### Finding the biaxial strain in the (0001) plane that gives Co9Cu5 (P3m1) a wanted volume per atom

We want the volume per atom of Co9Cu5 (P3m1) to be 10.80 Å³, within 0.02 Å³, and vary the biaxial strain in the (0001) plane to get there. The calculations use PET-OMat-S in UPET. The available settings are -2.4, -1.6, -0.8 and 0 %. Runs at other values are not possible.

A first calculation at 0 % gives 11.18 Å³. So far the result is too high. From physics we know that stretching a crystal usually gives it more volume. Following that, the next run is at -0.8 %, which gives 11.06 Å³. The linear estimate from the last two runs is about -2.53 %. The nearest setting that can be used is -2.4 %. It gives 10.80 Å³. With this, the target 10.80 Å³ is met within the tolerance. The search is complete.